## Finding the biaxial strain in the (100) plane that gives SnS (Pnma) a prescribed minimum direct gap

The question to be answered is at which biaxial strain in the (100) plane the minimum direct gap of SnS (Pnma) reaches 1.261 eV, within 0.010 eV. It is answered by calculations with r2SCAN in VASP 6.6.1. The geometries were taken from an earlier relaxation carried out with rVV10. Only a limited set of settings is available for the calculations, namely -2.4, -1.2, 0, +1.2 and +2.4 %.

A first run is made at 0 %, and a value of 1.327 eV is obtained.

As the result lies too high and one run gives no direction, a second calculation is carried out at +2.4 %. It yields 1.448 eV.

From a linear estimate based on the last two results, the target should be reached near −1.3 %. The run is therefore made at −1.2 %, the closest setting available, and 1.262 eV is obtained.

Since this lies within the tolerance, no further run is needed.